This search looks for the pressure at which the density of states near the Fermi level of As3Se2S (P-3m1) equals 0.426 states/eV per atom within 0.004 states/eV per atom. Each run is a PBEsol calculation in GPAW 26.7.0. Calculations can be run at 0, 5, 10, 15 and 20 GPa, but not at values in between or beyond these.

I start at 15 GPa, which gives 0.434 states/eV per atom. This is too high. To learn which way to move, I run a second point at 5 GPa, which gives 0.473 states/eV per atom. Since the result moved away from the target, I go the other way, to 20 GPa, and get 0.413 states/eV per atom. The search ends without a match. The target of 0.426 states/eV per atom lies between the results for 15 GPa and 20 GPa, two neighbouring settings, but neither result is within the tolerance. The closest is 15 GPa, with 0.434 states/eV per atom. A straight line between the two results reaches the target at about 16.9 GPa.